## Share of Cu replaced by V needed for a target density of states near the Fermi level of Al2Cu (I4/mcm)

For Al2Cu (I4/mcm), the density of states near the Fermi level depends on the share of Cu replaced by V. Runs with PBEsol in the unnamed plane-wave code find the share of Cu replaced by V that gives 0.52 states/eV per atom, within 0.01 states/eV per atom. The available settings are 0, 6.25, 12.5 and 25 %. No other setting can be run.

Run 1 is at 0 %. It gives 0.34 states/eV per atom.

The first run used a setting at one end of the range. Its value was too low. Only settings on one side remain. The next run uses 12.5 %. It gives 0.42 states/eV per atom.

A linear estimate from the last two runs gives about 28.1 %. The run is made at 25 %, the nearest setting. Result: 0.52 states/eV per atom.

The result is close enough to the target. No further run is needed.